The aim is to find the share of Se replaced by Te that gives ZnBe3Se3S (R3m) an effective hole mass of 0.36 mₑ, to within 0.01 mₑ. Runs with PBE in the unnamed plane-wave code settle the question. Runs are available only at the following settings: 0, 33.3, 66.7 and 100 %.

At 66.7 %, the starting point, the result is 0.32 mₑ. The result falls short of the target. A second run at 0 % is needed to see which way to go, and it gives 0.40 mₑ. Drawing a straight line through the last two results puts the target near 33 %. The closest setting on offer is 33.3 %, and it gives 0.36 mₑ. That is within the tolerance of the target, so the search ends after three runs in total.